This report tracks a search for the thickness of a hydrogen-capped film with (110) faces that brings the electron affinity of SiC (zinc blende) to 2.93 eV within 0.04 eV, using HSE06@PBE in GPAW. Structures come from an earlier relaxation with PBEsol. Runs are possible only at 4.6, 7.7, 10.8 and 13.9 Å.

At 13.9 Å, the first run gives 3.07 eV.

Result of the first run: too high, at the end of the range of settings. The search therefore continues on the one remaining side, with 7.7 Å, which gives 2.71 eV.

With the target between 7.7 Å and 13.9 Å, the next run is at 10.8 Å, which gives 2.94 eV.

The target, 2.93 eV, is met within tolerance. Search complete.